For NbAlAs2Br2 (single layer), we look for the biaxial strain in its plane that gives a band gap of 0.42 eV within 0.01 eV. Each run is a calculation with LDA in GPAW. Before the present calculations, all structures were relaxed with PBEsol. Calculations can be carried out only at the following settings: -1.6, -0.8, 0, +0.8 and +1.6 %.

Starting at 0 %, the value comes out as 0.49 eV.

The result exceeds the target. With only one run, the direction is not yet known, so -0.8 % is tried next, giving 0.42 eV.

This agrees with the target of 0.42 eV within the tolerance, which concludes the search after two runs.